Search over thickness of a film with (010) faces for TaW2 (Fmmm), target density of states near the Fermi level 0.932 states/eV per atom within 0.030 states/eV per atom, using PBE in Quantum ESPRESSO. Choice of setting is restricted to 4.6, 6.9, 9.2 and 11.5 Å.

First run at 11.5 Å: 0.668 states/eV per atom. Since the first run already sat at an end of the range and came out too low, the search can only move the other way. 9.2 Å gives 0.726 states/eV per atom. Moving further the same way, to 6.9 Å: 0.928 states/eV per atom. That meets the target of 0.932 states/eV per atom within tolerance after three runs. Search complete.